The task was to find a crystal with a band gap of 5.842 eV, within 0.090 eV, among 9 crystals of space group R3 that contain oxygen. Calculations used HSE03 in VASP, one crystal after another. A prior relaxation with PBEsol supplied the crystal structures.

The mean atomic mass did not need calculating. It was known for all candidates, as follows.

| candidate | mean atomic mass (u) |
|---|---|
| Mg2HfSnO6 | 44.18 |
| ScGa3O6 | 35.01 |
| Y2ScAlO6 | 34.57 |
| Sc3GaO6 | 30.06 |
| MgHfZnSnO6 | 48.29 |
| LaFeSb2O6 | 53.43 |
| Sc2AlGaO6 | 28.26 |
| VZn2BO6 | 28.85 |
| HfZnCdSnO6 | 57.10 |

The choice followed earlier results for crystals of space group R3 that contain oxygen. In these, the band gap was mostly smaller where the mean atomic mass was higher.

The search began with VZn2BO6, which gave 3.576 eV. The result was below the target. We chose Sc2AlGaO6, whose mean atomic mass was lower at 28.26 u. It gave 5.887 eV. This was the one. It met the target of 5.842 eV, and the search ended after two runs.